The question for AlN (wurtzite) is at which pressure its lattice parameter c reaches 4.9225 Å, within 0.0040 Å. I am answering it with MACE-MPA-0+D3(BJ) calculations in MACE. For this question I am limited to the settings 0, 1.5, 3, 4.5 and 6 GPa, and I cannot place runs between them.

At 0 GPa I get 4.9634 Å.

The value so far was too high. Since pressure usually shortens the lattice parameters, I moved to 1.5 GPa, on the side this points to, and obtained 4.9406 Å.

Drawing a straight line through the last two results, I estimate the target at roughly 2.7 GPa. I ran the closest available setting, 3 GPa, and got 4.9199 Å.

Since this is within the tolerance, no further runs were needed.